Among 11 crystals of four elements, I looked for one with a Young's modulus of 159.91 GPa, within 9.00 GPa, calculating one at a time with MACE-MPA-0 in MACE. Here is the volume per atom for each candidate, taken from earlier calculations:

| candidate | structure | volume per atom (Å³) |
|---|---|---|
| TaCo3Ru3Mo | P4mm | 13.37 |
| ZnCdW2O8 | P2 | 12.49 |
| Cs4SnPb3Br12 | Im-3m | 42.92 |
| AlGa2InSb4 | Pmm2 | 31.26 |
| ScAlIn2N4 | I-4 | 14.20 |
| TaNb3CO3 | R3m | 11.19 |
| ScTi4AlN2 | P-6m2 | 14.18 |
| LiInTeSe | P3m1 | 24.69 |
| Ti2GaCuO6 | R3 | 10.56 |
| ZrTaPC | P4/mmm | 14.49 |
| Rb2KAuO | P4/mmm | 32.56 |

Earlier results for crystals of four elements show that those with a larger volume per atom mostly have a lower Young's modulus, so I used that to guide the choice.

Starting with ZnCdW2O8, I got a Young's modulus of 106.33 GPa. That is too low, so the next candidate needed a smaller volume per atom: Ti2GaCuO6, with 10.56 Å³. It gave 163.02 GPa. That puts it within the tolerance, so I stopped the search with this crystal.